**Tuning the volume per atom of ZnTe (P6_422) by biaxial strain in the (10-10) plane**

Target: a volume per atom of 24.288 Å³ for ZnTe (P6_422), within 0.040 Å³. I vary the biaxial strain in the (10-10) plane and calculate with PBEsol, using VASP. The available settings are -3, -2, -1 and 0 %, and nothing in between.

First run, at 0 %: 25.150 Å³. The value so far is too high. Since stretching a crystal usually gives it more volume, I moved to −1 %, which gave 24.853 Å³. Drawing a straight line through the last two results, I expect the target at about −2.9 %. At −3 %, the nearest setting, the result is 24.269 Å³. This result is within the tolerance, so no further runs are needed.